### Finding the pressure that gives BaAl4 (I4/mmm) a target density

At what pressure does BaAl4 (I4/mmm) reach a density of 3.865 g/cm³, to within 0.020 g/cm³? Calculations with r2SCAN in GPAW can settle this. The settings available are 0, 2, 4 and 8 GPa. No other values can be run.

Starting at 0 GPa, the run gives 3.433 g/cm³.
The value so far is too low. Since pressure raises the density, the next setting to try is 4 GPa, and that gives 3.664 g/cm³.
A linear estimate from the last two runs says about 7.5 GPa. So the next run is at 8 GPa, the nearest available, giving 3.865 g/cm³.
That is within the tolerance, so the search stops here.